The question addressed here is at which pressure the maximum zone-centre phonon frequency without LO shift of ZnS (wurtzite) reaches 364.5 cm⁻¹, within 2.0 cm⁻¹, and it is answered by PBEsol calculations in VASP. Calculations are available only at 0, 2.5, 5 and 7.5 GPa, so the answer can be given only in terms of these settings.

The search begins at 0 GPa, where the calculation yields 337.1 cm⁻¹.

The opening run used a setting at the limit of the range, and its value turned out to be too low. This left only one side of the range open, so the search moved on to 5 GPa, where the value was 365.1 cm⁻¹.

No further calculation is required, as this result already lies within the tolerance.

Between the runs already made, the value of exactly 364.5 cm⁻¹ would be reached at roughly 4.89 GPa, according to an interpolation.